This example asks at which isotropic strain the minimum direct gap of BeSe (zinc blende) equals 4.42 eV, to within 0.05 eV. We answer it by calculations in the unnamed code with PBEsol. Calculations are available only at the following settings: -3, -2.5, -2, -1.5, -0.5, 0, +0.5, +1.5, +2, +2.5 and +3 %.

A first run at 0 % yields 4.28 eV. The value is too low. Since one run cannot tell us in which direction to move, we try a second setting, +2.5 %, and obtain 3.76 eV.

Taking the last two runs and joining them with a straight line, we expect the target at roughly −0.67 %. The closest available setting, −0.5 %, gives 4.40 eV. This lies close enough to the target, and we stop here.